We searched 11 crystals of space group P-4m2 for one with a Fermi velocity of 4.07 ×10⁵ m/s, within 0.08 ×10⁵ m/s. Each candidate was calculated in turn with r2SCAN in VASP. We took the structures from earlier relaxations with PBE.

The table lists the mean atomic mass of each candidate, which was already known.

```
candidate  mean atomic mass (u)
Cu2SeO                       56
Ti2HF                        29
NbSiC2                       36
CdCuS2                       60
ZnCuS2                       48
TaSiC2                       58
MgCuS2                       38
Zr2HF                        51
MoSiC2                       37
Cr2HF                        31
GePb2C                      125
```

Earlier results for crystals of space group P-4m2 show that those with a higher mean atomic mass mostly have a higher Fermi velocity. We used this to guide the choice.

The first calculation, for CdCuS2, gives 2.92 ×10⁵ m/s. The value is too low. The next candidate, GePb2C, has a higher mean atomic mass of 125 u and gives 4.12 ×10⁵ m/s. The search ends with GePb2C, which gives 4.12 ×10⁵ m/s, after two runs.